Worked example: finding the biaxial strain in the (0001) plane at which ZrMoN2 (P-6m2) reaches a chosen volume per atom

Let us find the biaxial strain in the (0001) plane at which ZrMoN2 (P-6m2) reaches a volume per atom of 10.73 Å³, to within 0.01 Å³. We try settings one at a time, calculating each with UPET at the PET-OMAD-S level. The available settings are limited to -1, -0.5, 0, +0.5 and +1 %.

Our first try is at 0 %, and it comes out at 10.68 Å³. So far the result is too low. Here it helps that stretching a crystal usually gives it more volume. Following that, we move to +1 %, which gives 10.78 Å³.

A linear estimate from the last two runs puts the target at roughly +0.50 %. The nearest setting we can use is +0.5 %, which gives 10.73 Å³. This is within the tolerance, so the search ends here.

Here is the complete list of runs, in the order in which they were done.

```
strain (%)  volume per atom (Å³)
0                          10.68
1                          10.78
0.5                        10.73
```